# Finding the biaxial strain in the (010) plane that gives AgMo (Cmmm) a target strain normal to the plane

This section determines the biaxial strain in the (010) plane for which AgMo (Cmmm) attains a strain normal to the plane of -3.644 %, to within 0.300 %, using PBEsol calculations in Quantum ESPRESSO 7.5. The calculations are possible at the settings -2.4, -1.2, +1.2 and +2.4 % and at no others.

The first calculation, at +1.2 %, gives -1.675 %. A crystal that is stretched in a plane usually gets thinner across it, as is known from physics. With the current value too high, this fixes the side on which the next setting lies, and +2.4 % was therefore run. Its result was -3.511 %. The value now agrees with the target of -3.644 % within the tolerance, and the search is complete after two runs.